We look for a mean nearest-neighbour distance of 2.26 Å, within 0.03 Å, among 13 crystals that contain cerium. Each candidate is calculated in turn with PBE in VASP 6.6.1. Below, the candidates are listed with their known mean atomic masses.

\begin{tabular}{lrr}
\hline
candidate & structure & mean atomic mass (u) \\
\hline
CeHfO4 & P4/mmm & 64 \\
Ce4Cu2AuPd & Pmmm & 124 \\
CeZr & R-3m & 116 \\
Ce4Cu2AgAu & Pmmm & 124 \\
Ce2InCoAg & Pmc2\_1 & 112 \\
CeZnCuP2 & P3m1 & 66 \\
CeHf3O8 & Pm-3m & 67 \\
CeFeNiSi & Cmcm & 71 \\
CeIn2As2 & P-3m1 & 104 \\
Ce2ZrZnO6 & Fm-3m & 53 \\
Ce2Zn17 & R-3m & 73 \\
Ce2ZrO6 & P-3m1 & 52 \\
BaCeO2F2 & R3m & 58 \\
\hline
\end{tabular}

For crystals that contain cerium, earlier results suggest that mean atomic mass and mean nearest-neighbour distance rise together: a higher mean atomic mass usually means a larger mean nearest-neighbour distance. This is how the candidates are chosen. The first candidate is CeFeNiSi, with a mean nearest-neighbour distance of 2.48 Å. Since the value lies above the target, we take Ce2ZrO6, whose mean atomic mass is lower at 52 u. Its result is 2.27 Å. Since this lies within the tolerance, the search ends with this crystal.